Among 13 crystals of space group I4/mmm, a crystal with a formation energy of -1.646 eV/atom within 0.100 eV/atom is sought. The formation energy is obtained for one candidate after another from r2SCAN calculations in the unnamed plane-wave code.

The candidates and their mean nearest-neighbour distance, as obtained in earlier calculations, are listed in the table below.

\begin{tabular}{lr}
\hline
candidate & mean nearest-neighbour distance (Å) \\
\hline
Li2La2Si3O10 & 1.834 \\
Sr2Fe2Se2OF2 & 2.383 \\
Sr4Ti3O10 & 2.107 \\
K2Na2I2O & 2.597 \\
Ti3CN2 & 2.116 \\
Co2NiSi6 & 2.293 \\
Cs3Na2Br5 & 3.244 \\
V2In & 2.625 \\
Hf2Ag & 3.002 \\
Pd8Mo & 2.697 \\
HfTi2N3 & 2.100 \\
Nb3Cu2 & 2.679 \\
Nd2CuO4 & 2.165 \\
\hline
\end{tabular}

The selection relies on a trend seen in earlier results for crystals of space group I4/mmm: those with a larger mean nearest-neighbour distance mostly have a higher formation energy. A first calculation, for Nb3Cu2, gives 0.032 eV/atom. To lower the result, the next crystal has a smaller mean nearest-neighbour distance: Ti3CN2, at 2.116 Å. Its calculation gives -1.679 eV/atom. This crystal meets the target of -1.646 eV/atom within the tolerance and is the one sought.